Candidates are 15 crystals of three elements. Want maximum zone-centre phonon frequency without LO shift at 302.76 cm⁻¹, within 10.00 cm⁻¹. PET-OMat-S in UPET, one at a time.

Mean atomic mass for all candidates, known beforehand:

| candidate | mean atomic mass (u) |
|---|---|
| ZnCd3N (Pm-3m) | 83.32 |
| NiPdGe2 (Pmm2) | 77.59 |
| ZrMo2N3 (P6_322) | 54.19 |
| NiPtIr2 (Pmmm) | 159.55 |
| MnGaCo2 (Heusler) | 60.63 |
| Ti3SeS2 (P-6m2) | 47.78 |
| Nb2Pd3Te8 (Pbam) | 117.37 |
| Al2Cu3Ag (P3m1) | 58.75 |
| Co3Ni2Pd2 (I4mm) | 72.43 |
| TaNbSb2 (Cm) | 129.34 |
| VSiGe (I4mm) | 50.55 |
| Mg6TeS5 (P3m1) | 36.14 |
| ScAlP2 (R3m) | 33.47 |
| Fe5SnN6 (C2/m) | 40.16 |
| CsGeBr3 (Pnma) | 89.05 |

We pick using a trend seen before in crystals of three elements. Those with a higher mean atomic mass mostly have a lower maximum zone-centre phonon frequency without LO shift. The trend is not assumed beyond crystals of three elements. Began with MnGaCo2, which gives 259.56 cm⁻¹. This is below the target, so a crystal with a lower mean atomic mass is next: Ti3SeS2, with 47.78 u. It gives 352.89 cm⁻¹. From the last two results, a straight line points to a mean atomic mass of about 54.68 u. Ran ZrMo2N3 (54.19 u): 546.99 cm⁻¹. Result for ZrMo2N3 went the wrong way. Mean atomic mass alone does not decide it. Continuing. Over target, so higher mean atomic mass next. Candidate Al2Cu3Ag, mean atomic mass 58.75 u. Result: 303.00 cm⁻¹. The crystal we looked for is found. The search ends.